Our question: among 8 crystals that contain bismuth, which one has an effective hole mass of 0.26 mₑ, to within 0.02 mₑ? Each candidate is calculated separately with PBEsol in GPAW.

Earlier calculations give the minimum direct gap for every candidate, as shown in the following table.

| candidate | structure | minimum direct gap (eV) |
|---|---|---|
| ScAg2BiS4 | P2/m | 1.163 |
| CsRbAgBiCl6 | F-43m | 2.632 |
| KHf2BiO6 | Amm2 | 3.914 |
| Li2InBiS4 | C2/m | 1.944 |
| LiTl2BiCl6 | P4/mmm | 1.448 |
| CaScBiTe2Se2 | P2/m | 0.804 |
| TiCoBi | half-Heusler | 1.655 |
| AgBiTe2 | R3m | 0.691 |

When we look at earlier results for crystals that contain bismuth, a larger minimum direct gap tends to go with a larger effective hole mass. That gives us a sensible way to choose.

The first candidate is TiCoBi, and its effective hole mass comes out as 0.67 mₑ. The result is above the target. Following the rule of thumb, we move to a smaller minimum direct gap and choose CaScBiTe2Se2 (0.804 eV), which gives 0.38 mₑ. Too high. The next candidate should have a smaller minimum direct gap, so we take AgBiTe2, at 0.691 eV, and get 0.21 mₑ. The search is now finished, and it has not found the crystal we were after. From the rule behind the search and the values computed so far, the minimum direct gap should fall between 0.691 eV and 0.804 eV. Checking the remaining candidates shows that none of them is in this range. The nearest result came from AgBiTe2, at 0.21 mₑ.